**Steering TaVN2 (P-6) towards a target lattice parameter a through the pressure**

We set out to find which pressure gives TaVN2 (P-6) a lattice parameter a of 5.0589 Å, within 0.0020 Å, by calculating with PBE in VASP 6.6.1. Only certain settings are open to the calculations here, namely 0, 1.5, 3, 4.5 and 6 GPa.

The first run, at 0 GPa, gives 5.0847 Å. At this point the value is too high. It is well established that pressure usually shortens the lattice parameters, so 3 GPa is the sensible next step. It gives 5.0666 Å. If the last two results are joined by a straight line, the target lies at about 4.3 GPa. The nearest setting available, 4.5 GPa, gives 5.0579 Å. The result is within the tolerance, so the search finishes after three runs.

For reference, all the runs are gathered in the table that follows, in the order they were made.

| pressure (GPa) | a (Å) |
|---|---|
| 0 | 5.0847 |
| 3 | 5.0666 |
| 4.5 | 5.0579 |